Target: a minimum direct gap of 4.731 eV, within 0.040 eV. Candidates: 10 crystals that contain sulfur. Each is calculated in turn with rev-vdW-DF2, using VASP. Earlier calculations give the mean nearest-neighbour distance of each candidate:

```
candidate	structure	mean nearest-neighbour distance (Å)
WSeS	R3m	2.460
Hf3Se5S	R3	2.614
Pt3SnS8	C2/m	2.420
WMo3Se2S6	Imm2	2.431
BeS	P-3m1	2.088
ZrHfS4	C2/m	2.546
W2Mo2Te7S	Cm	2.654
SnSeS	P6_3mc	2.657
WMoS4	Cc	2.411
NbS2Br2	P-1	2.401
```

In earlier results for crystals that contain sulfur, mean nearest-neighbour distances and minimum direct gaps mostly move in opposite directions. A larger mean nearest-neighbour distance thus suggests a smaller minimum direct gap.

For W2Mo2Te7S, the first candidate, the minimum direct gap is 0.785 eV. The value falls short of the target, so the choice moves to a smaller mean nearest-neighbour distance. BeS (2.088 Å) gives 4.719 eV. This matches the target of 4.731 eV, so this crystal is the one sought. The search ends after two runs.